For ZrHfSiGeTe8 (single layer), we look for the strain along a shortest lattice vector under uniaxial stress giving a band gap of 0.89 eV, accepting results within 0.01 eV. The calculations use optB88-vdW in CP2K. These calculations start from structures that had already been relaxed with PBE. No intermediate settings are available, as runs are limited to -1, 0, +1 and +2 %.

The first run, at 0 %, gives 0.83 eV. Too low. A single run cannot indicate the direction of change, so we try +1 % next, which gives 0.89 eV. This lies within the tolerance, so the search ends.